**A search among crystals of space group I-4m2 for a given band gap**

It is asked which of 10 crystals of space group I-4m2 has a band gap of 0.8 eV, within 0.1 eV. The band gap is calculated with r2SCAN0 in VASP for one candidate at a time. The structures used here had previously been relaxed with PBE. The following table gives the mean atomic mass of the candidates, which is available before any calculation is made.

```
candidate  mean atomic mass (u)
Sc2GeSe4                   68.3
HfSi2GeO8                  36.3
GaIn2As3                   87.4
Ga3As2P                    65.0
GaIn2Sb3                  110.8
HfTiSi2O8                  34.2
GaIn2P3                    65.4
RbMg2AsS                   48.2
RbZn2AsS                   64.6
Al2B3Sb5                   69.5
```

The choice is guided by a trend seen in earlier results for crystals of space group I-4m2: among them, a higher mean atomic mass mostly goes with a smaller band gap.

As the first candidate, HfTiSi2O8 is taken. Its band gap comes out as 5.1 eV. This result is too high, so a crystal with a higher mean atomic mass is taken next: GaIn2Sb3, with a mean atomic mass of 110.8 u. It gives 0.8 eV. This crystal is therefore the one that was sought, and the search ends.